SnPbSeS (Pm): density as controlled by biaxial strain in the (001) plane

The question addressed here is what biaxial strain in the (001) plane gives SnPbSeS (Pm) a density of 6.835 g/cm³, to within 0.020 g/cm³. Each step is a calculation with rev-vdW-DF2, carried out in Quantum ESPRESSO 7.5. The available settings are limited to -3, -2, -1 and 0 %.

The first run, at -3 %, gives 7.056 g/cm³. The current value is too high, and stretching a crystal usually lowers its density. The search therefore continued with -1 %, which produced 6.849 g/cm³. That lies close enough to 6.835 g/cm³, and the search stops after two runs.